The aim here is to find the share of Sn replaced by Si that gives Li2SnF6 (P321) a lattice parameter c of 4.51 Å, within 0.01 Å. I ran the calculations with r2SCAN in the unnamed code. The settings are limited to 0, 33.3, 66.7 and 100 %, so any run has to use one of them.

The search began at 66.7 %, with a result of 4.56 Å. The value is too high, and one run alone does not show the direction. A second run at 33.3 % gave 4.59 Å.

This took the value further from the target. I went the other way, to 100 %, and got 4.51 Å. Since this lies within the tolerance, no further runs were needed. The search took three runs in total.